Which of the crystals that contain nitrogen has the wanted minimum direct gap

Calculations with PW91 in Quantum ESPRESSO 7.5 are used to find which of 11 crystals that contain nitrogen reaches a minimum direct gap of 4.67 eV, within 0.10 eV. We go through the candidates one by one. A different method, PBEsol, was used to relax the structures first. Each candidate comes with a known mean atomic mass, as listed here.

| candidate | mean atomic mass (u) |
|---|---|
| Si3N4 (P6_3/m) | 20 |
| YAlN2 (C2/m) | 36 |
| Sc2Al2InN5 (Immm) | 33 |
| RbC2N3 (Pbcm) | 25 |
| Sc3In2N5 (I4/mmm) | 43 |
| YSc3Ga3In2N9 (P31m) | 44 |
| Sc5InN6 (C2/m) | 35 |
| ScGaN2 (P3m1) | 36 |
| YSc3Al3In2N9 (P31m) | 37 |
| Al5InN6 (C2/m) | 28 |
| GaN (zinc blende) | 42 |

In earlier results for crystals that contain nitrogen, crystals with a higher mean atomic mass mostly show a smaller minimum direct gap. The choice of candidate follows this trend.

The first candidate is GaN, which gives 1.79 eV. That is too low, so next we pick a crystal with a lower mean atomic mass: RbC2N3, at 25 u. It gives 4.72 eV. This is within the tolerance of the target, so this crystal is the one we were looking for.